Which of 12 crystals that contain potassium has a band gap of 1.06 eV, within 0.10 eV? To find out, the band gap is calculated with WC in ABINIT 10.8.3 for one candidate at a time. The crystal structures had been relaxed beforehand with r2SCAN.

The table below lists the mean atomic mass of each candidate, which is already known.

```
candidate         structure  mean atomic mass (u)
K2PtCl6               Fm-3m                  54.0
K3I2Cl                P-3m1                  67.8
KPTeH2O3                 Cm                  31.0
CsKGe2I6                R3m                 107.9
KN3                    R-3m                  20.3
KPbBr3     cubic perovskite                  97.2
KPbCl3     cubic perovskite                  70.5
K3AuO                 Pm-3m                  66.1
KNbO3                   R3m                  36.0
Rb2KInF6              Fm-3m                  43.9
KGeI3                   R3m                  98.5
K2ScBO4               F-43m                  24.7
```

Among crystals that contain potassium, a higher mean atomic mass has mostly gone together with a smaller band gap in earlier results, and the search makes use of this.

Calculated first, KPbCl3 has a band gap of 1.95 eV.

The result lies above the target. The next candidate therefore has a higher mean atomic mass, namely KGeI3 at 98.5 u, and gives 1.09 eV.

That matches the target of 1.06 eV within the tolerance, so this is the crystal that was looked for.